For C (graphite) we are looking for the pressure that gives a density of 2.27 g/cm³, with a tolerance of 0.01 g/cm³. The calculations use PBE+D3(BJ) in the unnamed code. The settings we can run are -1, 0, 0.3, 0.7, 1.5, 3, 5, 7.5 and 10 GPa, and those are the only ones available to us.

First we try 1.5 GPa. The result is 2.34 g/cm³. Here the physics tells us where to go: pressure raises the density. Our value is too high, so we step to -1 GPa and get 2.16 g/cm³. The linear estimate from the last two runs is about 0.53 GPa. We take 0.7 GPa, the nearest setting we have, which gives 2.30 g/cm³. A straight line through the last two runs reaches the target at about 0.34 GPa. The nearest setting we can use is 0.3 GPa, and it gives 2.27 g/cm³. This result is close enough to the target of 2.27 g/cm³, which ends the search.

Laid out in order, the runs look like this.

| pressure (GPa) | density (g/cm³) |
|---|---|
| 1.5 | 2.34 |
| -1 | 2.16 |
| 0.7 | 2.30 |
| 0.3 | 2.27 |